To find the thickness of a film with (101) faces at which Ta2Co (I4/mcm) attains a density of states near the Fermi level of 1.09 states/eV per atom, within 0.01 states/eV per atom, we performed a series of PBE calculations with GPAW. Since runs are possible only at 3.9, 5.8, 7.7 and 9.7 Å, the answer is restricted to these values.

Starting at 5.8 Å, we obtain 1.29 states/eV per atom. This value is too high, and since a single run does not show in which direction to proceed, a second calculation was performed at 9.7 Å, giving 1.09 states/eV per atom. The result is thus within the tolerance, and the search concluded after two runs in total.